Task: find the strain along [110] under uniaxial stress that brings the volume per atom of PbS (rock salt) to 26.39 Å³ (tolerance 0.01 Å³). Method: r2SCAN+SOC, program: VASP 6.6.1. The set of settings for which results can be obtained is limited to -0.5, 0, +0.5 and +1 %.

The search begins at +1 %, where the value is 26.44 Å³. The last result is too high, and stretching a crystal usually gives it more volume. Accordingly, 0 % is tried next. It yields 26.34 Å³. A line through the last two points meets the target at about +0.50 %. The run at +0.5 %, the nearest setting, yields 26.39 Å³. The deviation from the target 26.39 Å³ is within the tolerance. The search ends here.